We calculate the band gap of 13 crystals of the CsCl type one by one with G0W0@PBE in ABINIT 10.8.3 until one lands within 0.20 eV of 7.95 eV. The structures are relaxed with PBEsol first and then used as they are.

Each candidate's mean atomic mass is already known and appears below.

| candidate | mean atomic mass (u) |
|---|---|
| CsF | 76.0 |
| RbBr | 82.7 |
| TlI | 165.6 |
| LiI | 66.9 |
| KCl | 37.3 |
| LiBr | 43.4 |
| CsCl | 84.2 |
| CsAu | 164.9 |
| KBr | 59.5 |
| CsI | 129.9 |
| CsH | 67.0 |
| TlCl | 119.9 |
| RbCl | 60.5 |

Earlier results show a trend within crystals of the CsCl type. A higher mean atomic mass mostly comes with a smaller band gap, which points to the next candidate. We start with KBr, which gives 6.39 eV. The result falls short of the target. We move to a lower mean atomic mass and take KCl (37.3 u), which yields 7.91 eV. The result lies within the tolerance, so this is the crystal we look for, found after two runs.